We're looking through 13 crystals that contain titanium for a density of states near the Fermi level of 0.57 states/eV per atom, with a tolerance of 0.03 states/eV per atom. The density of states near the Fermi level of each candidate is calculated with PBEsol in VASP 6.6.1 as we go.

Earlier calculations have the mean nearest-neighbour distance for all the candidates, listed below.

\begin{tabular}{lrr}
\hline
candidate & structure & mean nearest-neighbour distance (Å) \\
\hline
ZrTiSi2 & Pmn2\_1 & 2.5248 \\
Ti3WSi4 & Pm & 2.4565 \\
TiNbPb2O6 & Pmm2 & 2.1007 \\
TiTa2VGe4 & P2/m & 2.5354 \\
TiNbMoN3 & P3m1 & 2.1264 \\
TiNbN2 & I4\_1/amd & 2.1168 \\
HfTi2MoC4 & C2/m & 2.1623 \\
Ti3Al4 & C2/m & 2.7046 \\
ZrTi2Nb2N5 & R3m & 2.1585 \\
Ti2TaCo6 & C222 & 2.4218 \\
Ti2GeO3 & P-6m2 & 2.1398 \\
Ti3Co2Pt2Si & Pm & 2.3889 \\
TiPd & Pmma & 2.7044 \\
\hline
\end{tabular}

Going by earlier results for crystals that contain titanium, those whose mean nearest-neighbour distance is larger mostly have a density of states near the Fermi level that is higher. That steers the next pick. We start with TiNbPb2O6, whose density of states near the Fermi level comes out as 0.24 states/eV per atom. Below the target. Next is Ti2TaCo6, whose mean nearest-neighbour distance is larger at 2.4218 Å, giving 1.16 states/eV per atom. Drawing a straight line through these two points, the target falls near a mean nearest-neighbour distance of 2.2159 Å. Closest among the remaining crystals is HfTi2MoC4 (2.1623 Å), which gives 0.33 states/eV per atom. This undershoots. The search turns to Ti3Co2Pt2Si, whose mean nearest-neighbour distance is larger at 2.3889 Å. The result is 0.59 states/eV per atom. This is the crystal that meets 0.57 states/eV per atom, and we stop.